# Volume per atom of MgZnCd2Te4 (I-4) as a function of share of Te replaced by S

The goal is a volume per atom of 25.991 Å³ for MgZnCd2Te4 (I-4), within 0.500 Å³. The setting varied is the share of Te replaced by S. Calculations use PET-OMat-S in UPET 0.3.1. Runs are possible only at the following settings: 0, 25, 50, 75 and 100 %.

Run one uses 25 %. It yields 31.177 Å³.

The value is too high. One run is not enough to know which way to go. A second run at 50 % provides this. It gives 28.462 Å³.

A linear estimate from the last two runs puts the target near 73 %. The closest setting that can be used is 75 %. It gives 26.052 Å³.

The result matches the target of 25.991 Å³ within the tolerance. No further runs are needed.